**Looking for a target density among crystals of space group C2 that contain oxygen**

Out of 12 crystals of space group C2 that contain oxygen, we want the one with a density of 2.9 g/cm³, give or take 0.1 g/cm³. Each candidate gets its own MACE-MPA-0+D3(BJ) run in MACE.

For each candidate we already know the mean atomic mass. Here it is:

| candidate | mean atomic mass (u) |
|---|---|
| Si2CO6 | 18 |
| NaLiTaNbO6 | 40 |
| LaLuTa2O8 | 67 |
| K2Ag2SiGeO6 | 41 |
| SiGe3O8 | 31 |
| Si2GeO6 | 25 |
| La4SeSO12 | 48 |
| K6TaNbO16 | 32 |
| HfTiO4 | 48 |
| HfSi4GeO12 | 31 |
| LaYTaNbO8 | 52 |
| Ti2GeO6 | 29 |

In crystals of space group C2 that contain oxygen, earlier results link the two. A higher mean atomic mass mostly means a higher density. We let that steer the choice.

1. Let's begin with K6TaNbO16. We get 3.4 g/cm³.
2. That's above the target. We go for a lower mean atomic mass: Ti2GeO6, with 29 u. Result: 2.9 g/cm³.

That is close enough to 2.9 g/cm³. We are done after two runs.